## Looking through crystals that contain scandium for the right shear modulus

The question was which of 11 crystals that contain scandium has a shear modulus of 61.74 GPa, within 3.00 GPa. I calculated the shear modulus one candidate at a time with PET-MAD-S 1.6 in UPET.

I have listed the volume per atom for every candidate below, as known from earlier calculations.

```
candidate           volume per atom (Å³)
BaSr2Sc2S6 (I4mm)                 26.256
ScAl2Ga3N6 (P3m1)                 11.538
ScCu (CsCl type)                  17.053
Sc3CuRu2 (P-3m1)                  16.376
Sc4GaN5 (I4/m)                    10.984
Sc2Sb2Te5Se (Pm)                  31.023
Sc3SnC (Pm-3m)                    18.482
ScInO3 (P6_3/mmc)                 12.775
Sc3AgN (Pm-3m)                    16.933
Ba4Y2ScInSe10 (Cm)                29.931
Sc2Ga (P6_3/mmc)                  20.314
```

Earlier results for crystals that contain scandium show that those with a larger volume per atom mostly have a lower shear modulus, so I used that to guide the choice. I started with Ba4Y2ScInSe10, which gave 20.73 GPa. To bring the value up, I chose Sc2Ga, with a smaller volume per atom of 20.314 Å³, and it gave 47.31 GPa. The last two results, joined by a straight line, point to a volume per atom of about 15.093 Å³. Among those left, Sc3CuRu2 is closest with 16.376 Å³. Its result was 48.06 GPa. That is too low, so the next candidate needed a smaller volume per atom: ScAl2Ga3N6, with 11.538 Å³. It gave 84.55 GPa. Drawing a straight line through the last two points suggests a volume per atom of roughly 14.562 Å³. The closest remaining candidate is ScInO3, at 12.775 Å³, which gave 62.91 GPa. That matches the target of 61.74 GPa, so the search among the crystals ended here after five runs.